# Pressure that gives NiB (Cmcm) the wanted lattice parameter c

Calculations with PBEsol in VASP 6.6.1 are used to find a suitable pressure for NiB (Cmcm). The target is a lattice parameter c of 2.9508 Å. The tolerance is 0.0020 Å. Runs are possible only at the following settings: 0, 3, 6, 9 and 12 GPa.

The search starts at 0 GPa. The result is 2.9699 Å. The value so far is too high. Since pressure usually shortens the lattice parameters, the next setting is taken from the side this points to. That setting is 3 GPa. It gives 2.9602 Å. A linear estimate from the last two runs puts the target near 5.9 GPa. The closest setting that can be used is 6 GPa. It gives 2.9511 Å. This meets the tolerance. The workflow ends the search.